For Cd2HgSeS2 (P3m1), we want a mean nearest-neighbour distance of 2.5878 Å (within 0.0010 Å) and ask which biaxial strain in the (0001) plane gives it. Calculations with r2SCAN in VASP 6.6.1 were used to find out. Only the settings -0.8, 0, +0.8 and +1.6 % were possible for the runs.

The first run, at 0 %, gives 2.5752 Å. Our current value is too low. From physics we expect that stretching a crystal usually moves its atoms apart. Following that, we chose +0.8 %, and it gave 2.5816 Å. Following a straight line through the two latest points, the target should be at roughly +1.58 %. At +1.6 %, the closest setting available, we get 2.5877 Å. That is within the tolerance, so the search stops here.